**Choosing the biaxial strain in the (11-20) plane that gives FeNi3 (R-3m) a wanted volume per atom**

Using PET-OMat-S in UPET, we look for the biaxial strain in the (11-20) plane that brings the volume per atom of FeNi3 (R-3m) to 11.095 Å³, within 0.010 Å³. Keep in mind, though, that runs are possible at -0.5, 0, +0.5 and +1 % and nowhere in between.

The first run is at 0 %, and it comes out at 10.975 Å³. What we have so far is too low. Physics helps here: stretching a crystal usually gives it more volume. Following that, the next setting is +0.5 %, and it gives 11.048 Å³. From the last two runs, a straight line suggests about +0.82 %. So +1 % is next, being the nearest we have, and it comes out at 11.121 Å³. No available setting reaches the target. Between +0.5 % and +1 %, which are neighbours, the results straddle 11.095 Å³ without either landing within the tolerance. The closer result belongs to +1 %, at 11.121 Å³, and if we draw a straight line between the two points, the target falls at about +0.82 %.